The task is to find out at which strain along [001] under uniaxial stress the maximum zone-centre phonon frequency without LO shift of NaSr2SiI (P4mm) equals 239.4 cm⁻¹, within 2.0 cm⁻¹, using calculations with PET-OMat-S in UPET. Only the settings -2, -1, 0, +1 and +2 % can be used for the runs, so we have to pick from this list.

At 0 %, the first calculation gives 252.2 cm⁻¹. That is too high, and one run alone does not tell us which way to go, so we make a second run at -1 %. It gives 263.7 cm⁻¹. With a straight line through the two latest results, we expect the target near +1.1 %. The nearest setting we have is +1 %, and there we get 239.1 cm⁻¹. This result is within the tolerance, and we are done after three runs.